The aim is to find, among 11 crystals of space group C2, one with a minimum direct gap of 1.46 eV, to within 0.10 eV. Candidates are calculated one after another with PBE, using Quantum ESPRESSO. These values rest on structures relaxed earlier with PBEsol.

The table below gives the known mean atomic mass of each candidate.

```
candidate   mean atomic mass (u)
ZrSi2GeO8                   29.0
AuAsP2O7                    40.5
AuAsP2S7                    50.8
Pb2P2S7                     63.7
Al2Cu2SeS3                  44.5
Si3SnO8                     27.6
AlGaP2Se8                   65.9
TiSi3O8                     21.7
AuAsP2Se7                   80.6
LuYSi2O7                    39.3
Hf3Ge3N8                    61.8
```

The choice is guided by a trend seen earlier for crystals of space group C2. Those with a higher mean atomic mass mostly show a smaller minimum direct gap.

For TiSi3O8, the first candidate, the result is 4.58 eV.

That is above the target, so the next candidate has a higher mean atomic mass: Pb2P2S7, at 63.7 u. It gives 1.95 eV.

From the last two results, a straight line meets the target at a mean atomic mass of roughly 71.5 u. Among those left, AlGaP2Se8 is nearest with 65.9 u, and its result is 1.44 eV.

The result is within the tolerance. This is the crystal we were searching for.